Pressure as a control on the density of Ga4InP5 (R3m)

I now ask what pressure brings the density of Ga4InP5 (R3m) to 4.19 g/cm³, allowing a tolerance of 0.01 g/cm³. To find out, I carried out a series of PBE calculations in CP2K 2026.2. Calculations are available only at the following settings: 0, 0.5, 1 and 1.5 GPa.

A first calculation at 0 GPa yields 4.11 g/cm³. It is known that pressure raises the density. With the current value too low, this points me towards 1 GPa, where the result is 4.17 g/cm³. From the last two runs, a linear estimate puts the target at roughly 1.33 GPa. At 1.5 GPa, the nearest available setting, the result is 4.20 g/cm³. This lies within the tolerance of the target, so I end the search here, after three runs.